### Looking for the right effective hole mass among crystals of space group C2/m

Out of 12 crystals of space group C2/m, which one comes to an effective hole mass of 0.65 mₑ, within 0.05 mₑ? We check the candidates one after another with PBE in Quantum ESPRESSO 7.5.

Previous calculations provide a starting point: the minimum direct gap of each candidate, shown here.

| candidate | minimum direct gap (eV) |
|---|---|
| Mg4ZnO5 | 3.705 |
| BiSbTe2S | 0.434 |
| Si3GeO8 | 3.594 |
| LiHf2BiO6 | 3.251 |
| Ca4AsPI2 | 1.673 |
| Sc5Ga2N7 | 1.058 |
| Sc2AlGaN4 | 1.674 |
| Mg4ZnS5 | 2.109 |
| Sc5Al2N7 | 1.223 |
| Sb4Te3S3 | 0.329 |
| TaNbAl2O8 | 1.631 |
| Sc5In2N7 | 0.965 |

Among crystals of space group C2/m, a larger minimum direct gap has mostly gone together with a larger effective hole mass in earlier results. That helps decide which candidate to try.

We start with Si3GeO8, which comes out at 1.31 mₑ.

The value lies above the target. A crystal with a smaller minimum direct gap should help, so Sc2AlGaN4 (1.674 eV) is next, giving 0.59 mₑ.

The result is below the target, so we turn to a crystal with a larger minimum direct gap, namely Mg4ZnS5 (2.109 eV), which gives 0.64 mₑ.

This crystal fits the target of 0.65 mₑ, and the search ends here.